# SiGeO4 (P2_1): finding the strain along [100] under uniaxial stress that gives a chosen volume per atom

The task is to find the strain along [100] under uniaxial stress that gives SiGeO4 (P2_1) a volume per atom of 15.671 Å³, to within 0.010 Å³. The volume per atom is calculated with MACE-MPA-0+D3(BJ) in MACE 0.3.16. Runs are possible at 0, +0.5, +1 and +1.5 % and at no other setting.

Starting at 0 %, we obtain 15.498 Å³.

The value so far is too low. It is known that stretching a crystal usually gives it more volume. The next setting is therefore +1 %, on the side this points to. It gives 15.672 Å³.

This meets the target of 15.671 Å³ within the tolerance. The search stops after two runs.